Which of 10 crystals that contain yttrium has a bulk modulus of 57 GPa, within 7 GPa? The bulk modulus is calculated for one candidate at a time with PBE in the unnamed plane-wave code.

The following table gives the mean nearest-neighbour distance of the candidates, as obtained in earlier calculations.

```
candidate      structure  mean nearest-neighbour distance (Å)
YAlO3               Imma                                1.974
CsYZnTe3            Cmcm                                2.961
Y4NiPt3Sb4         P-43m                                2.810
Cs2LaYZn2Te6        C2/m                                2.977
YSc2GaN4             R3m                                2.257
YAlIn2            P4/mmm                                3.188
YIn3          Cu3Au type                                3.290
YIn2N3             P-3m1                                2.386
YScAlN3             P3m1                                2.229
Y2InTl5           I4/mmm                                3.364
```

Among crystals that contain yttrium, a larger mean nearest-neighbour distance has mostly gone with a lower bulk modulus in earlier results. This trend guides the choice of candidates. The first crystal to be calculated is Y2InTl5, and the result is 48 GPa. Because the value is too low, the search turns to YIn3, which has a smaller mean nearest-neighbour distance (3.290 Å). The calculation gives 54 GPa. This crystal is the one that was looked for, so the search ends here.